This search targets a band gap of 0.297 eV (within 0.006 eV) for Zn5TeSe2S2 (R3m), varying the biaxial strain in the (0001) plane. All runs use LDA in CP2K. The crystal structures were relaxed beforehand with PBEsol. Runs can be performed at -0.8, 0, +0.8 and +1.6 %, but not at any intermediate setting.

We start at 0 %, which gives 0.226 eV.

This is too low, and one run does not show which way to go, so we try -0.8 %, which gives 0.175 eV.

By a linear estimate the target lies near +1.11 %. The nearest setting we can use is +0.8 %, which gives 0.266 eV.

A linear estimate from the last two results points to about +1.35 %, so we run at +1.6 % and obtain 0.300 eV.

This lies within the tolerance, which completes the search.

The table below lists all runs described above, in the order in which they were made.

| strain (%) | band gap (eV) |
|---|---|
| 0 | 0.226 |
| -0.8 | 0.175 |
| 0.8 | 0.266 |
| 1.6 | 0.300 |